For MgO (P4_2/mnm), we seek the strain along [001] under uniaxial stress that brings the band gap to 5.861 eV, allowing a deviation of 0.006 eV. The values come from GPAW 26.7.0 calculations with PBE0@PBE. The structures used here are those obtained from a preceding relaxation with PBEsol. Calculations are available at -2, -1, 0, +1 and +2 % and at no other settings.

We begin at 0 %, where the calculation yields 5.799 eV.

Too low as it stands, the result leaves open which direction to take, so a second calculation follows at −2 %. It yields 5.859 eV.

That is close enough to the target of 5.861 eV, so no further run is needed.